A screen of crystals of the CdI2 type that contain oxygen by density

Which of 10 crystals of the CdI2 type that contain oxygen had a density of 7.12 g/cm³, within 0.40 g/cm³? The density was calculated for one candidate at a time with PBE in VASP.

The table gives the mean atomic mass of each candidate, known in advance.

```
candidate	mean atomic mass (u)
Mg2O	21.54
Sn2O	84.47
Zn2O	48.92
Ir2O	133.48
Ti2O	37.24
Hg2O	139.06
Bi2O	144.65
CO2	14.67
CrO2	28.00
SmO2	60.79
```

The choice of candidates drew on a pattern seen earlier in crystals of the CdI2 type that contain oxygen: where the mean atomic mass was higher, the density was mostly higher as well.

1. First came CrO2, and its density turned out to be 3.82 g/cm³.
2. Since the value was below the target, SmO2 was tried next, with a higher mean atomic mass of 60.79 u. The result was 6.25 g/cm³.
3. A linear estimate from the last two results pointed to a mean atomic mass of roughly 72.53 u. The closest candidate left was Sn2O (84.47 u), which gave 7.04 g/cm³.

With that result, the search had found its crystal after three runs.